For AlInO3 (cubic perovskite), the pressure is sought at which the volume per atom comes to 9.50 Å³, with a tolerance of 0.02 Å³. The runs are r2SCAN calculations performed in the unnamed code. Calculations can be carried out only at 0, 2, 4, 6 and 8 GPa.

A first calculation at 4 GPa gives 9.67 Å³.

The current value is too high. It is known that pressure lowers the volume per atom. The search therefore moves to 8 GPa, which yields 9.50 Å³. The target, 9.50 Å³, is thus reached within the tolerance after two runs.